### Search among films with (0001) faces for a target work function

This search looked among 13 films with (0001) faces for one with a work function of 4.22 eV, within 0.07 eV. Candidates were calculated one after another using PBEsol in Quantum ESPRESSO.

For each candidate, the mean nearest-neighbour distance from earlier calculations is given here.

| candidate | crystal structure | film | mean nearest-neighbour distance (Å) |
|---|---|---|---|
| LiAu(0001) | – | 10 Å, Au at the surface | 2.584 |
| Ti3Ta2(0001) | – | 12 Å, Ta at the surface | 2.848 |
| La2Al3Au3(0001) | – | 9 Å, Au at the surface | 2.804 |
| Rh(0001) | – | 9 Å, Rh at the surface | 2.643 |
| Ni3Sn(0001) | P6_3/mmc | 10.5 Å | 2.514 |
| Co3Ru(0001) | P6_3/mmc | 6.0 Å | 2.427 |
| Zr3Al(0001) | P6_3/mmc | 10.0 Å | 2.962 |
| Sb(0001) | R-3m | 14.7 Å | 2.919 |
| La(0001) | – | 12 Å, La at the surface | 3.534 |
| Mo6SiSn(0001) | – | 9 Å, Si at the surface | 2.638 |
| LaY(0001) | – | 12 Å, Y at the surface | 3.425 |
| Ti3S4(0001) | P6_3/m | 8.4 Å | 2.349 |
| Nb3Te4(0001) | P6_3/m | 7.2 Å | 2.700 |

Among films with (0001) faces, a larger mean nearest-neighbour distance mostly went with a smaller work function in earlier results, and the search made use of this.

The first calculation, for Ti3Ta2(0001), gave a work function of 5.00 eV. Since the value was too high, LaY(0001) was calculated next, as its mean nearest-neighbour distance of 3.425 Å was larger. The result was 3.43 eV. Since the value was too low, Zr3Al(0001) was calculated next, as its mean nearest-neighbour distance of 2.962 Å was smaller. The result was 4.09 eV. A linear estimate from the last two results placed the target near a mean nearest-neighbour distance of 2.871 Å. The closest remaining candidate was Sb(0001), at 2.919 Å, which gave 4.26 eV. With this, the crystal matching 4.22 eV had been found, after four runs.